## The band gap of AlGa2As3 (I-4m2) as a function of strain along [110] under uniaxial stress

The question for AlGa2As3 (I-4m2) is which strain along [110] under uniaxial stress puts its band gap at 1.202 eV, allowing 0.010 eV either way. We find out with HSE06@PBE calculations in GPAW. All structures used here had first been relaxed with PBE. Only the settings 0, +1, +2 and +3 % were available for the calculations.

Our first run is at +1 %, and it comes out at 1.261 eV. That is too high, and one run does not tell us which way to go, so a second run follows at +3 %. It gives 1.128 eV.

From the last two runs, a linear estimate gives about +1.9 %. We take the nearest available setting, +2 %, and obtain 1.197 eV. That is close enough to the target of 1.202 eV, and the search stops after three runs.

All of the runs described above are gathered in the table that follows, in the order they were made.

```
strain (%)  band gap (eV)
1                   1.261
3                   1.128
2                   1.197
```